# Biaxial strain in the (010) plane needed to reach a target strain normal to the plane in Zr5Hf2N7 (C2/m)

The task is to find the biaxial strain in the (010) plane at which Zr5Hf2N7 (C2/m) has a strain normal to the plane of 1.894 %, to within 0.200 %. The calculations use PET-OMat-S in UPET. Calculations are available only at the following settings: -2.4, -1.2, +1.2 and +2.4 %.

At +1.2 %, the starting point, the result is -0.869 %. The value so far is too low. Since a crystal that is stretched in a plane usually gets thinner across it, the next setting to try is -1.2 %, which gives 0.967 %.

The last two results, joined by a straight line, reach the target at about -2.4 %. Taking the nearest available setting, -2.4 %, gives 1.932 %. This is close enough to 1.894 % to stop, after three runs in total.

Each run mentioned above appears in the table below, listed in the order of execution.

| strain (%) | normal strain (%) |
|---|---|
| 1.2 | -0.869 |
| -1.2 | 0.967 |
| -2.4 | 1.932 |